We run the unnamed code with PBEsol+D3(BJ)-ATM on LaCuO2 (R-3m) and change the biaxial strain in the (10-10) plane until the strain normal to the plane lands on −1.411 %, within 0.200 %. The settings we can actually compute are -1.6, -0.8, +0.8 and +1.6 %, and that is the full list.

Our first try is at −1.6 %, and it comes out at 1.532 %. Right now we are too high. Here the physics helps: a crystal that is stretched in a plane usually gets thinner across it. That points us to −0.8 %, which gives 0.769 %. We take a linear estimate through the last two runs: about +1.49 %. The nearest available setting, +1.6 %, gives −1.505 %. That falls inside the tolerance around the target, and we are done after three runs.